## The minimum optical phonon frequency of crystals of three elements and the search for a prescribed value

It is asked which of 8 crystals of three elements has a minimum optical phonon frequency of 136.73 cm⁻¹, within 5.00 cm⁻¹. The minimum optical phonon frequency is calculated with r2SCAN+D3(BJ) in the unnamed plane-wave code for one candidate at a time. Values of the mean atomic mass, known beforehand for every candidate, are collected in the following table.

```json
[
  {"candidate": "H4C8N", "structure": "P-1", "mean atomic mass (u)": 8.8},
  {"candidate": "FeC5O5", "structure": "C2/c", "mean atomic mass (u)": 17.8},
  {"candidate": "Ca2SiO4", "structure": "I4/mmm", "mean atomic mass (u)": 24.6},
  {"candidate": "H2C3S2", "structure": "P2_1/c", "mean atomic mass (u)": 14.6},
  {"candidate": "H3C4S", "structure": "P2_1/c", "mean atomic mass (u)": 10.4},
  {"candidate": "Sr2SiO4", "structure": "I4/mmm", "mean atomic mass (u)": 38.2},
  {"candidate": "HfSiO4", "structure": "I4_1/amd", "mean atomic mass (u)": 45.1},
  {"candidate": "Sn4TeS7", "structure": "P3m1", "mean atomic mass (u)": 68.9}
]
```

The selection makes use of the observation, from earlier results for crystals of three elements, that a higher mean atomic mass is mostly accompanied by a higher minimum optical phonon frequency.

1. The first candidate is H2C3S2, for which a minimum optical phonon frequency of 39.46 cm⁻¹ is obtained.
2. A crystal with a higher mean atomic mass is needed because the last value is too low. The choice falls on HfSiO4 (mean atomic mass 45.1 u), which gives 139.71 cm⁻¹.

The target of 136.73 cm⁻¹ is met within the tolerance, and the search among the crystals ends here.